## The biaxial strain in the (001) plane at which GaIn3N4 (C2/m) reaches a desired in-plane stress

We look for the biaxial strain in the (001) plane that brings the in-plane stress of GaIn3N4 (C2/m) to 2.87 GPa, within 0.60 GPa, using PBEsol calculations in VASP. We can compute the crystal only at -1.6, -0.8, +0.8 and +1.6 %.

A first calculation at -0.8 % yields -2.92 GPa. So far the result is too low, and physics points the way: more stretching needs more tensile stress. The search therefore tries +1.6 % and obtains 5.12 GPa. Fitting a straight line to the last two runs, we expect the target at about +0.93 %. The run at +0.8 %, the nearest setting, returns 2.69 GPa. The value falls inside the tolerance around the target, which ends the search after three runs.